Using PBE+D3(BJ) in VASP, I search for the biaxial strain in the (001) plane that gives W4Te7Se (Pm) a volume per atom of 24.469 Å³, with a tolerance of 0.060 Å³. Only the following settings can be used for a run: -3, -1.5, 0, +1.5 and +3 %.

Starting at 0 %, I get 24.154 Å³. The value so far is too low. Since stretching a crystal usually gives it more volume, I moved to +1.5 %, which gave 24.446 Å³. That is within the tolerance, so the search stops here.